Finding the biaxial strain in the (11-20) plane at which Ir (hcp) has a given mean nearest-neighbour distance

We want the mean nearest-neighbour distance of Ir (hcp) to be 2.654 Å, within 0.003 Å. The question is which biaxial strain in the (11-20) plane gives this. Calculations with HSE06 in the unnamed plane-wave code answer it. Calculations are available only at 0, +1.2, +2.4 and +3.6 %.

The first run is at 0 %. It gives 2.704 Å.

Step 2. The value from the first run is too high. That run used an end setting, so all remaining settings lie on one side of it. We take +1.2 % next. The result is 2.689 Å.

Draw a straight line through the last two results. It meets the target near +4.0 %. We run at +3.6 %, the closest setting. The result is 2.654 Å.

The target of 2.654 Å is reached within the tolerance. The search ends after three runs.